The target is a maximum zone-centre phonon frequency without LO shift of 253.9 cm⁻¹ for TaNbW2 (F-43m), with a tolerance of 0.8 cm⁻¹. The setting varied is the pressure. Each run uses PBEsol in GPAW 26.7.0. The set of possible settings was limited to 0, 3, 6 and 12 GPa.

A first calculation at 3 GPa returns 241.2 cm⁻¹. The target is higher than this. A second point at 0 GPa is taken to find the direction. It returns 236.8 cm⁻¹. The last two runs suggest, on a straight line, a setting of about 11.7 GPa. The closest available choice is 12 GPa, which gives 253.4 cm⁻¹. This is close enough to the target value of 253.9 cm⁻¹. The search therefore ends.

All runs are collected in the following table. They appear in the order in which they were carried out.

```
pressure (GPa),"max. phonon at Γ, no LO shift (cm⁻¹)"
3,241.2
0,236.8
12,253.4
```